Calculations with PET-OMat-S in UPET are used to identify which of 8 crystals that contain germanium reaches an elastic constant C11 of 42.81 GPa, within 8.00 GPa, by taking the candidates one at a time. The mean nearest-neighbour distance of every candidate is already known from earlier calculations, as the following table shows.

```
candidate           mean nearest-neighbour distance (Å)
CuGeAsSe (R3m)                                     2.40
HfCd2GeO6 (R3)                                     2.01
Ti3Pt3SiGe2 (P3m1)                                 2.56
Ca2Hg3Ge (R-3m)                                    3.14
Ni2RuGe (Heusler)                                  2.53
Sr4GeBr4 (P-43m)                                   3.10
GeSe (R3m)                                         2.66
Ge3As4 (P-43m)                                     2.51
```

For crystals that contain germanium, earlier results suggest that the mean nearest-neighbour distance and the elastic constant C11 tend to move in opposite directions: a larger mean nearest-neighbour distance mostly comes with a lower elastic constant C11. This guides the choice of candidates.

1. The search begins with Ni2RuGe, which yields 136.86 GPa.
2. Because the last value is too high, the next candidate should have a larger mean nearest-neighbour distance. GeSe, at 2.66 Å, is chosen and yields 80.72 GPa.
3. Being above the target, the result points toward a larger mean nearest-neighbour distance, so we calculate Sr4GeBr4 (3.10 Å) and find 30.80 GPa.

The results gathered so far, read alongside the rule that steered the search, point to a mean nearest-neighbour distance somewhere between 2.66 Å and 3.10 Å for the crystal we are looking for. None of the remaining candidates lies in that range, so the search stops here. Of all the crystals computed, Sr4GeBr4 came nearest, at 30.80 GPa.